Of 14 crystals of two elements, the one whose density equals 4.31 g/cm³ to within 0.50 g/cm³ is to be identified. Calculations are done singly, with RPBE+D3(BJ) using the unnamed plane-wave code. For all candidates, the mean atomic mass is available in advance. The values are as follows.

```
candidate,structure,mean atomic mass (u)
MoP,WC type,63.5
AlNi3,Cu3Au type,50.8
HfN,rock salt,96.2
FePt,P4/mmm,125.5
TaN,rock salt,97.5
ZrC,rock salt,51.6
GaAs,zinc blende,72.3
NbC,rock salt,52.5
HfC,rock salt,95.3
TaC,rock salt,96.5
HgSe,zinc blende,139.8
ZnS,zinc blende,48.7
MgO,rock salt,20.2
MnPt,P4/mmm,125.0
```

Earlier results for crystals of two elements show that those with a higher mean atomic mass mostly have a higher density. This trend guides the choice of candidates here.

The search began with TaC. Its density came out as 15.99 g/cm³. As the value is too high, the search moved to a lower mean atomic mass, choosing ZnS (48.7 u). The calculation gave 4.46 g/cm³. This identifies the crystal in question, and no further candidates were examined.